**Crystals of space group P4/mmm: a search on effective hole mass**

Question: which of 11 crystals of space group P4/mmm has an effective hole mass of 0.42 mₑ, within 0.03 mₑ? We calculate the effective hole mass one candidate at a time, using PBE in VASP.

The minimum direct gap of every candidate is already known from earlier calculations. Here they are.

| candidate | minimum direct gap (eV) |
|---|---|
| NbGaPb2O6 | 1.286 |
| Li6IClO2 | 4.314 |
| Hf3SnO8 | 1.742 |
| Ba3MgP2O | 0.693 |
| TiSiPb2O6 | 1.464 |
| SrSi2PbO6 | 3.127 |
| Ca6BiPCl6 | 1.696 |
| NaSnBr2F | 0.637 |
| SrLi4Se2Br2 | 2.698 |
| Hf2SnPb3O9 | 2.532 |
| ZrSn2PbO6 | 1.340 |

In earlier results for crystals of space group P4/mmm, candidates whose minimum direct gap is larger mostly have an effective hole mass that is larger. We rely on this when choosing.

1. First up is SrSi2PbO6, with an effective hole mass of 0.67 mₑ.
2. Too high. We move to a smaller minimum direct gap and try Hf2SnPb3O9 (2.532 eV). The result is 1.74 mₑ.
3. Hf2SnPb3O9 went the wrong way. The minimum direct gap alone does not decide the outcome. Since the value is too high, we look for a smaller minimum direct gap. Ba3MgP2O has 0.693 eV. It gives 0.40 mₑ.

This crystal meets the target of 0.42 mₑ within the tolerance. We stop here, after three runs.